Screening crystals that contain lithium for a target elastic constant C11

Here we search 12 crystals that contain lithium for an elastic constant C11 of 26 GPa, allowing 6 GPa either way. Every calculation is a PET-MAD-S 1.6 run in UPET, made for one candidate before moving on. From earlier calculations, the volume per atom of each candidate is already known, as listed below.

| candidate | structure | volume per atom (Å³) |
|---|---|---|
| LiY6Sc | P-6m2 | 30.520 |
| NaLi4F5 | R-3m | 8.837 |
| LiSbS2 | R3m | 24.947 |
| BaSrLi2Cl6 | P4/mmm | 22.297 |
| LiGa2 | P6/mmm | 16.715 |
| LiCuH2 | P4/mmm | 7.135 |
| SrLiN | P4_2/mmc | 18.031 |
| Li5Sb | R32 | 18.244 |
| Cs2LiAlI6 | P4/mmm | 40.135 |
| Li2NbVO6 | R3 | 9.980 |
| NaLiTaVO6 | R3 | 10.616 |
| LiCdPtSn | F-43m | 17.295 |

We are guided by earlier results for crystals that contain lithium: within this group, a larger volume per atom mostly goes with a lower elastic constant C11. Starting with LiY6Sc, the calculation gives 59 GPa. Since the value is too high, we choose Cs2LiAlI6, with a larger volume per atom of 40.135 Å³, and obtain 28 GPa. This is the crystal we were looking for, so the search ends here.